### Worked example: which thickness of a film with (11-20) faces yields the wanted ionisation energy for GaAlP2 (P3m1)

The task is to find the thickness of a film with (11-20) faces that brings the ionisation energy of GaAlP2 (P3m1) to 6.06 eV, within 0.01 eV. Each run is a calculation with HSE06@PBE in GPAW. The geometries used here come from an earlier relaxation with r2SCAN. Runs are possible only at the settings 3.8, 5.8, 7.7 and 9.6 Å.

We begin at 7.7 Å. The result is 6.13 eV. We are above the target. To find the direction, we make a second run at 3.8 Å. It yields 6.34 eV. The last step went the wrong way. We therefore try 9.6 Å, on the other side. This gives 6.06 eV. This lies within the tolerance, so we are done.